### A search of crystals of space group P4/mmm for a given transverse speed of sound

Which of 15 crystals of space group P4/mmm has a transverse speed of sound of 3.805 km/s, within 0.100 km/s? The transverse speed of sound is calculated with PBE in VASP, one candidate at a time.

For each candidate, the volume per atom is known from earlier calculations. The table shows these values.

```
candidate   volume per atom (Å³)
NaAgO                     16.276
InAlN2                    11.028
ZrHfSi2                   19.407
K2ClF                     27.258
Mg2ZrHfO6                 13.663
CaLiMg2                   25.829
Ni2HgSi                   13.577
LiAgO                     12.333
ZrHfGe2                   20.302
Co2RhRu                   12.290
Y2ZnRh                    21.516
ZrHfC2                    12.802
KCuO                      19.834
Li4PbSe2I2                28.306
Sc3InN4                   11.939
```

Earlier work on crystals of space group P4/mmm links volume per atom to transverse speed of sound. A larger volume per atom mostly comes with a lower transverse speed of sound. The choice of candidates follows this.

The search begins with ZrHfC2. The result is 4.247 km/s. Too high. Next comes NaAgO, whose volume per atom is larger at 16.276 Å³. Its result is 2.382 km/s. By a linear estimate, the target corresponds to a volume per atom of about 13.625 Å³. Among those left, Mg2ZrHfO6 (13.663 Å³) is closest. The calculation gives 3.801 km/s. Its result meets the target of 3.805 km/s. This crystal is the answer.